For ZrTi2VSi4 (Pmmm), the pressure yielding a volume per atom of 13.0 Å³ to within 0.1 Å³ is sought. PBEsol calculations with VASP are used for this purpose. Calculations were restricted to 0, 5, 10 and 20 GPa.

The search is started at 10 GPa, where 13.7 Å³ is obtained. The current value was too high. Given that pressure lowers the volume per atom, a run at 20 GPa was carried out, and 13.1 Å³ was found. The result falls within the tolerance, and the search was terminated at this point.